The question here is at which biaxial strain in the (111) plane the strain normal to the plane of Ag (fcc) reaches 0.5 %, within 0.1 %. We'll answer it with EAM calculations in LAMMPS. The runs are limited to -1.5, -0.75, +0.75 and +1.5 %, with nothing in between.

At +0.75 %, the result is -0.6 %.

So far the result is too low. The physics helps here: a crystal that is stretched in a plane usually gets thinner across it. Following that, we pick -1.5 %, which comes out at 1.1 %.

If you draw a straight line through the last two points, it reaches the target near -0.71 %. So we go to -0.75 %, the closest available, and get 0.5 %.

That lands inside the tolerance around the target of 0.5 %, so we stop.